At which pressure does the lattice parameter c of Cd2SnTeSe2 (P3m1) reach 10.11 Å, within 0.02 Å? PBE calculations in VASP are used to find out. Runs are available only at 0, 1.5, 3 and 6 GPa.

The first run, at 0 GPa, gives 10.30 Å. The current value is too high, and pressure usually shortens the lattice parameters. This points to 1.5 GPa as the next setting. It gives 10.20 Å.

From the last two runs, a straight line places the target at roughly 2.8 GPa, so the nearest available setting, 3 GPa, is run next and gives 10.12 Å. This is within the tolerance, and the search ends.